At which biaxial strain in the (10-10) plane does the volume per atom of AlN (wurtzite) come to 10.679 Å³, within 0.010 Å³? Calculations with PW91, carried out in GPAW, are used to answer this. Calculations can be carried out only at the following settings: -1, -0.5, 0, +0.5 and +1 %.

The search begins at +1 %, where the result is 10.822 Å³. The result so far is too high, and since stretching a crystal usually gives it more volume, the setting +0.5 % is the appropriate next step. It gives 10.747 Å³. The straight line through the two most recent results meets the target at roughly +0.05 %. At 0 %, the nearest setting available, the result is 10.672 Å³. The target is thus met within the tolerance, and the search concludes after three runs.